At which biaxial strain in the (100) plane does the minimum optical phonon frequency of BaZrS3 (Pnma) come to 43.54 cm⁻¹, within 0.80 cm⁻¹? The question is addressed by calculations with r2SCAN, carried out in the unnamed code. Runs can be carried out at 0, +1, +2 and +3 %, and at no other settings.

The search begins at +3 %, where the result is 41.72 cm⁻¹. Because the opening run at the extreme end of the range already produced a value below the target, the search could move in one direction only. At +2 % the result was 45.52 cm⁻¹. The target 43.54 cm⁻¹ falls between the results for +2 % and +3 %, which are adjacent settings. Both miss the tolerance. Closest: +3 %, at 41.72 cm⁻¹. A straight line between the two results crosses the target near +2.5 %.